### Tuning the band gap of TiSiN2O (Cc) by biaxial strain in the (010) plane

Which biaxial strain in the (010) plane gives TiSiN2O (Cc) a band gap of 2.753 eV, within 0.010 eV? Runs with r2SCAN in VASP settle it. The available settings are -1.2, 0, +1.2 and +2.4 %, and no others can be run.

A run at 0 % yields 2.819 eV. That is too high, and one run does not show which way to go. A second run at +2.4 % gives 2.664 eV. A straight line through the two latest runs points to about +1.0 %. The run at +1.2 %, closest to it, gives 2.748 eV. Close enough to the target. Search finished after three runs.

Below are the runs in sequence, as described above.

```
strain (%)  band gap (eV)
0                   2.819
2.4                 2.664
1.2                 2.748
```